The aim of this search is to find which of 15 crystals of three elements has an elastic constant C12 of 233.06 GPa, within 8.00 GPa. The elastic constant C12 is calculated for one candidate at a time with PBEsol in the unnamed code.

The table below records the volume per atom of the candidates, taken from earlier calculations.

```
candidate,volume per atom (Å³)
YCdPd (P-62m),20.92
TiMoC (I4_1md),12.62
W3P2C (R32),12.97
Zr2RuB (P6_3/mmc),15.96
HfRu2Si2 (I4/mmm),15.17
GaIn3As4 (P3m1),26.82
TaNbGe2 (P-6m2),21.50
Ta2CuRu (I4/mmm),14.96
Ga3Sb2P (I-4m2),25.51
Ta6CN2 (P-31m),13.25
Al3Co4Si (R3),11.41
PtWSi (half-Heusler),16.93
Nb3MoN4 (P-6m2),10.28
ZrSiO4 (F-43m),23.34
Lu2BiN (P4/nmm),21.21
```

The choice among the candidates draws on earlier results for crystals of three elements, in which those with a larger volume per atom mostly have a lower elastic constant C12.

The first candidate is TiMoC, whose elastic constant C12 comes out as 142.45 GPa.

The result lies below the target. Accordingly, Nb3MoN4 was selected, whose volume per atom of 10.28 Å³ is smaller. Its calculation yielded 231.03 GPa.

This crystal meets the requirement, and the search is accordingly closed.